The search concerns 8 crystals of space group Amm2, and the goal is a mean nearest-neighbour distance of 2.431 Å, within 0.030 Å. With PBEsol in VASP, the candidates are calculated one at a time.

Already available for all candidates is the mean atomic mass, listed in the following table.

```json
[
  {"candidate": "HfTiGe2", "mean atomic mass (u)": 93},
  {"candidate": "LaHfCoAu", "mean atomic mass (u)": 143},
  {"candidate": "Y2Mn2AlSb", "mean atomic mass (u)": 73},
  {"candidate": "Hf3Nb3B4", "mean atomic mass (u)": 86},
  {"candidate": "Zr2HfTi5N4", "mean atomic mass (u)": 55},
  {"candidate": "Na2PdBr3Cl", "mean atomic mass (u)": 61},
  {"candidate": "SrTi2SnO6", "mean atomic mass (u)": 40},
  {"candidate": "CaCdS2O8", "mean atomic mass (u)": 29}
]
```

In the search that follows, one guide is the trend seen earlier for crystals of space group Amm2: where the mean atomic mass is higher, the mean nearest-neighbour distance is mostly larger as well.

Calculated first, SrTi2SnO6 has a mean nearest-neighbour distance of 1.979 Å. Being too low, the value points to a higher mean atomic mass. Accordingly, Hf3Nb3B4 (86 u) is calculated next, giving 2.238 Å. The result lies below the target. The next candidate therefore has a higher mean atomic mass, namely HfTiGe2 at 93 u, and gives 2.637 Å. No further candidate remains whose mean atomic mass lies between 86 u and 93 u, the range in which the results so far and the rule of the search locate a crystal with 2.431 Å. The best approach to it was made by Hf3Nb3B4, at 2.238 Å, and the search is concluded.